The question here is at which pressure the density of W (bcc) reaches 18.79 g/cm³, to within 0.03 g/cm³. We answer it with RPBE calculations in SIESTA 5.4.2. The calculations can only be run at the following settings: 0, 3, 6 and 9 GPa.

A first run at 6 GPa returns 18.96 g/cm³. The result so far is too high. Since pressure raises the density, the next setting should lie on the side that corrects this, so we ran 3 GPa, which gave 18.79 g/cm³. The value is within the tolerance, which completes the search after two runs.